Here the task is to pick, out of 13 crystals of two elements, one whose mean nearest-neighbour distance is 2.557 Å, within 0.030 Å. Each candidate is run separately with SevenNet-l3i5 in SevenNet 0.13.0. Already known for every crystal is the mean atomic mass, given in the table below.

```
candidate,structure,mean atomic mass (u)
Ta2C,CdI2 type,124.64
Fe4C,Pm-3m,47.08
Al5Ni2,P6_3/mmc,36.04
Si4Ge,Cm,36.99
Si3N4,Fd-3m,20.04
Fe2Ni,Cmmm,56.79
HoAs,rock salt,119.93
CaCl2,rutile,36.99
Ti2N,I4_1/amd,36.58
Fe3Pd,Fm-3m,68.49
Ta3Nb,Cmmm,158.94
Si3Ge7,R3m,59.27
Al2Cu3,R-3m,48.92
```

For crystals of two elements, earlier results suggest that a higher mean atomic mass usually comes with a larger mean nearest-neighbour distance, so the choice follows that trend. Starting with Al5Ni2, the result is 2.413 Å. Too low. Moving to a higher mean atomic mass, the next candidate is Fe2Ni at 56.79 u, giving 2.430 Å. To bring the value up, Fe3Pd is next, as its mean atomic mass is higher (68.49 u). The result is 2.554 Å. With that, the search is over, since this crystal meets the target within tolerance.